For Ag (P6_3/mmc), we look for the shear strain between [0001] and [11-20] that brings the Fermi velocity to 13.920 ×10⁵ m/s, allowing a tolerance of 0.030 ×10⁵ m/s. Each run is an r2SCAN calculation in VASP 6.6.1. The settings open to us are limited to 0, +1.5, +3 and +4.5 %, so only these can be considered.

At 0 %, the first calculation yields 14.264 ×10⁵ m/s. Too high at the first, end-of-range setting. That leaves settings on one side only. The next, +1.5 %, gives 14.082 ×10⁵ m/s. A straight line through the last two runs reaches the target at about +2.8 %. The nearest setting available is +3 %, which gives 13.905 ×10⁵ m/s. This value is close enough to the target, so the search is finished.

The table below lists all the runs described above, in the order in which they were carried out.

| strain (%) | mean Fermi velocity (×10⁵ m/s) |
|---|---|
| 0 | 14.264 |
| 1.5 | 14.082 |
| 3 | 13.905 |